This search concerns HfVS4 (P-3m1). We want its density to come to 5.358 g/cm³, within 0.010 g/cm³, by choosing the biaxial strain in the (0001) plane. Each setting is calculated with rev-vdW-DF2 in VASP. The calculations can be done only at -3.6, -2.4, -1.2 and 0 %.

A first run at -1.2 % gives 5.155 g/cm³.

So far the result is too low. Since stretching a crystal usually lowers its density, we move to -3.6 %. The result is 5.362 g/cm³.

The tolerance is met. The search took two runs in total.